**Screening crystals that contain tellurium by mean nearest-neighbour distance**

Among 8 crystals that contain tellurium, we want one whose mean nearest-neighbour distance is 3.01 Å, within 0.02 Å. The mean nearest-neighbour distance comes from PBE calculations in GPAW 26.7.0, one crystal at a time.

The table below lists the known mean atomic mass of each candidate.

| candidate | structure | mean atomic mass (u) |
|---|---|---|
| Ti4TeSe3 | P-6m2 | 69.5 |
| Sc3CuTe2S3 | P-62m | 61.1 |
| Zn5TeC2 | P-62m | 59.8 |
| LiSbTeSe | P3m1 | 83.8 |
| ZnTe | zinc blende | 96.5 |
| WSnTe8 | P422 | 132.3 |
| GaMo4Te8 | F-43m | 113.4 |
| Y4PTe3 | Pm-3m | 96.2 |

This rule holds for crystals that contain tellurium in earlier results: if the mean atomic mass is higher, the mean nearest-neighbour distance is mostly larger too. It guides the search.

First we calculate LiSbTeSe. Its mean nearest-neighbour distance is 2.90 Å.

The result is too low, so we go to a higher mean atomic mass. The next candidate is Y4PTe3 (mean atomic mass 96.2 u). We get 3.02 Å.

This is the crystal we were looking for.